Target for this search: a mean nearest-neighbour distance of 3.215 Å for AlTl3 (P-6m2), within 0.002 Å, set by choosing the pressure. The runs are done with PBE in Quantum ESPRESSO. The available settings are 0, 0.5, 1 and 2 GPa, and runs at settings in between are not possible.

Starting at 1 GPa, the calculation gives 3.190 Å. At present the value is too low. Physics tells us that pressure usually brings the atoms closer together, so 0.5 GPa comes next. Its result is 3.202 Å. Next, 0 GPa is chosen as the setting nearest to -0.04 GPa, where a straight line through the last two runs meets the target. It gives 3.214 Å. Being within the tolerance, this result concludes the search.